This search looks for the biaxial strain in the (001) plane that gives PdIrSi2 (Pmn2_1) a mean nearest-neighbour distance of 2.4174 Å, with a tolerance of 0.0010 Å. All runs use PBE in VASP 6.6.1. The available settings are limited to -3, -1.5, 0, +1.5 and +3 %.

Starting at 0 % gives a value of 2.4117 Å. It is known that stretching a crystal usually moves its atoms apart. The value so far being too low, +3 % was chosen next and gave 2.4223 Å. A straight line through the last two runs reaches the target at about +1.6 %. The nearest available setting, +1.5 %, gives 2.4171 Å. The target of 2.4174 Å is met within the tolerance, and the search is complete.